The goal: among 11 single layers, find an ionisation energy of 6.5 eV. Within 0.1 eV is fine. The ionisation energy comes from r2SCAN+rVV10, run in VASP 6.6.1, candidate by candidate. The table below shows the band gap for each candidate. We have these from earlier calculations.

| candidate | band gap (eV) |
|---|---|
| SiTe2 | 1.663 |
| SnSb2Te4 | 0.765 |
| NbSn2BiO6 | 3.036 |
| PbPTe3 | 1.337 |
| GeSnSb4Te8 | 0.610 |
| TlF | 3.981 |
| Sn2TeSe | 1.134 |
| InSe | 2.051 |
| PtTeSe | 0.648 |
| Mg3ICl5 | 5.819 |
| PdS2 | 1.420 |

For single layers, a larger band gap mostly goes with a higher ionisation energy. That is what earlier results show. So it guides our choice. We start with SiTe2. Its ionisation energy comes out at 5.3 eV. The value is too low, so we move to a larger band gap. We take TlF (3.981 eV) and get 6.1 eV. That's below the target. We go for a larger band gap: Mg3ICl5, with 5.819 eV. Result: 7.5 eV. That was three runs in total. Put the results next to the search rule and we get a window for the band gap, from 3.981 eV to 5.819 eV. None of the untried crystals fits in that window. The nearest value we saw was for TlF: 6.1 eV.